Target ionisation energy: 4.90 eV, within 0.20 eV. Candidates: 15 films with (100) faces. Calculated one by one, HSEsol, VASP 6.6.1. Structures were relaxed beforehand with a different method, PBE.

Band gap of the candidates, from earlier calculations:

| candidate | crystal structure | film | band gap (eV) |
|---|---|---|---|
| GaIn2N3(100) | I-4m2 | 6.9 Å | 1.417 |
| Si2Ge3Sn(100) | I-4m2 | 6.1 Å, H-capped | 1.673 |
| TiO2(100) | – | 9 Å, O at the surface | 3.926 |
| CuBiSeO(100) | P4/nmm | 4.0 Å | 1.156 |
| AlGa2As3(100) | I-4m2 | 10.2 Å | 1.449 |
| AuPS4(100) | I-4 | 9.8 Å | 1.378 |
| InTe(100) | I4/mcm | 8.6 Å | 1.020 |
| RbCuTe(100) | P4/nmm | 9.4 Å | 1.458 |
| HfTiO4(100) | P-42_1m | 9.5 Å | 4.545 |
| In2SbAs(100) | Pmn2_1 | 9.1 Å | 1.271 |
| ZnCd2S3(100) | I-4m2 | 8.1 Å | 2.720 |
| Na4MgTe2Cl2(100) | I4/mmm | 11.8 Å | 2.127 |
| LiAgF2(100) | Pmn2_1 | 9.4 Å | 2.775 |
| ZrGeO4(100) | I-4m2 | 7.7 Å | 4.280 |
| Al2SbAs(100) | P-4m2 | 14.8 Å | 1.145 |

Earlier results on films with (100) faces: band gap and ionisation energy mostly rise together. A larger band gap usually means a higher ionisation energy. This guides which candidate to try.

1. Run 1 is ZrGeO4(100). Its ionisation energy comes out at 7.90 eV.
2. The value is too high. With a smaller band gap of 2.127 eV, Na4MgTe2Cl2(100) is next and gives 4.84 eV.

This is the one. We stop here.